I search 12 crystals of space group C222 that contain oxygen for a band gap of 3.058 eV, within 0.200 eV, calculating each candidate in turn with r2SCAN in VASP.

From earlier calculations I already have the volume per atom for every candidate:

```
candidate  volume per atom (Å³)
ZrGe2O6                   19.63
Zr2HfSiO8                 12.63
TiV3O8                    10.96
Ge2SnO6                   18.35
TiSi2O6                   15.62
ScNb2AlO8                 12.30
HfSn3O8                   13.75
Hf3SnO8                   13.82
V2O                       11.03
Zr2HfGeO8                 13.22
HfTa2VO8                  13.06
ZrHfNb2O8                 13.64
```

For crystals of space group C222 that contain oxygen, earlier results link a larger volume per atom to a larger band gap in most cases. I pick candidates with this in mind.

My first run is for ZrHfNb2O8, and the result is 0.000 eV. Since this falls short, the next candidate should have a larger volume per atom. I choose Ge2SnO6, at 18.35 Å³, and get 3.233 eV. This crystal meets the target, and I end the search.